Matching a wanted maximum zone-centre phonon frequency without LO shift across crystals of space group P3m1

We search 11 crystals of space group P3m1 for a maximum zone-centre phonon frequency without LO shift of 110.63 cm⁻¹, allowing 20.00 cm⁻¹. One candidate at a time is calculated with PBEsol in SIESTA 5.4.2. From earlier calculations, the candidates have the following volumes per atom:

```json
[
  {"candidate": "HgZnTe2", "volume per atom (Å³)": 31.875},
  {"candidate": "ZnCoSeO", "volume per atom (Å³)": 15.846},
  {"candidate": "BaSiBH", "volume per atom (Å³)": 15.505},
  {"candidate": "ZnCd3Te2Se2", "volume per atom (Å³)": 29.934},
  {"candidate": "GaInSb2", "volume per atom (Å³)": 32.097},
  {"candidate": "GaInP2", "volume per atom (Å³)": 23.135},
  {"candidate": "Ga2CS", "volume per atom (Å³)": 16.095},
  {"candidate": "Zn4TeS3", "volume per atom (Å³)": 21.732},
  {"candidate": "AgHgI2", "volume per atom (Å³)": 38.517},
  {"candidate": "GaInN2", "volume per atom (Å³)": 13.656},
  {"candidate": "GaInAs2", "volume per atom (Å³)": 25.966}
]
```

For crystals of space group P3m1, earlier results link volume per atom and maximum zone-centre phonon frequency without LO shift: where the volume per atom is larger, the maximum zone-centre phonon frequency without LO shift is mostly lower. This trend guides the choice.

The first candidate is Zn4TeS3, with a maximum zone-centre phonon frequency without LO shift of 346.40 cm⁻¹. The value exceeds the target. A crystal with a larger volume per atom is next, GaInAs2 with 25.966 Å³, and it gives 248.13 cm⁻¹. Joining the last two results by a straight line gives a volume per atom of about 31.890 Å³. Among those left, HgZnTe2, at 31.875 Å³, is nearest. Its result is 180.93 cm⁻¹. The linear estimate from the last two results places the target near a volume per atom of 38.057 Å³. The closest candidate left is AgHgI2 (38.517 Å³), which yields 119.89 cm⁻¹. That meets the tolerance. The search ends here after four runs.